The task was to set the strain along [001] under uniaxial stress so that NaAlSi (P4/nmm) had a volume per atom of 20.71 Å³, within 0.01 Å³. Calculations with PET-MAD-S 1.6 in UPET answered it. Runs were possible only at -0.75, 0, +0.75 and +1.5 %.

At +1.5 %, the first run gave 20.81 Å³. So far the result was too high. It is known that stretching a crystal usually gives it more volume. That pointed to 0 % as the next setting. The run gave 20.62 Å³. The linear estimate from the last two runs was about +0.71 %. The nearest setting we could use was +0.75 %. There the value was 20.71 Å³. That met the tolerance. The search was over after three runs.